For InTe (single layer), which biaxial strain in its plane gives a minimum direct gap of 1.6 eV within 0.1 eV? Calculations with PBE in GPAW with local orbitals answer this. We can run at -1, 0, +1 and +2 % and at no other setting.

We begin at 0 % and get 1.4 eV.

The result falls short. A second setting is needed to see the slope. At -1 % we get 1.6 eV.

This falls within the tolerance, and the search is done.